### Crystals that contain tantalum screened for a given Debye temperature

Among 12 crystals that contain tantalum, one with a Debye temperature of 286 K, within 20 K, was sought. Each candidate was calculated in turn with PBEsol in VASP. Values of the mean nearest-neighbour distance from earlier calculations are given below for all candidates.

| candidate | structure | mean nearest-neighbour distance (Å) |
|---|---|---|
| TiTaW2 | P4/mmm | 2.75 |
| Ti3TaC4 | Pm-3m | 2.17 |
| TaAs2 | C2/m | 2.60 |
| TiTaAl2 | Pmmm | 2.79 |
| NaTaO2 | P6_3/mmc | 2.19 |
| Zr3TaC4 | Pm-3m | 2.30 |
| TaIrSn | half-Heusler | 2.67 |
| YTaO4 | Cmmm | 2.02 |
| TaSbO5 | P2/m | 1.95 |
| TaSi2C3 | I-4m2 | 1.93 |
| CsLiTa2O6 | Fm-3m | 2.18 |
| Ta2Ag3 | I4/mmm | 2.82 |

Among crystals that contain tantalum, earlier results had shown that the Debye temperature was mostly lower where the mean nearest-neighbour distance was larger. The candidates were picked with this in mind.

The first candidate was NaTaO2, with a Debye temperature of 529 K. Since the value exceeded the target, TaIrSn, with its larger mean nearest-neighbour distance of 2.67 Å, was taken next, giving 298 K. This one fell within the tolerance and was taken as the result of the search for 286 K.